## Band gap of crystals that contain phosphorus: locating a target value

Which of the 13 crystals that contain phosphorus has a band gap of 0.604 eV, within 0.040 eV, is found by calculating candidates in turn with LDA in FLEUR. Before these calculations, the structures were relaxed with PBEsol.

Known in advance for every candidate: the mean atomic mass.

| candidate | structure | mean atomic mass (u) |
|---|---|---|
| Li2Mg2PN | R3m | 18 |
| In2SbP | R3m | 96 |
| TaP | WC type | 106 |
| Al3InAs3P | Pm | 56 |
| Ga4As3P | P-43m | 67 |
| NbP | I4_1md | 62 |
| Cu3BiP | Pmm2 | 86 |
| AlIn3P4 | R3m | 62 |
| Al2AsP | Pmn2_1 | 40 |
| AlSbAsP | P3m1 | 64 |
| GaIn2As2P | Cm | 80 |
| K2NaP | P6_3mc | 33 |
| Bi4PBrO4 | C2/m | 101 |

Earlier results for crystals that contain phosphorus show that those with a higher mean atomic mass mostly have a smaller band gap. This guides the choice of the next candidate.

First candidate: NbP, with 0.000 eV. Too low. Next is a crystal with a lower mean atomic mass, namely K2NaP (33 u), which gives 0.160 eV. The last result is too low, so the next candidate has a lower mean atomic mass: Li2Mg2PN, with 18 u. It gives 0.604 eV. The result is within the tolerance, so this is the crystal that was looked for.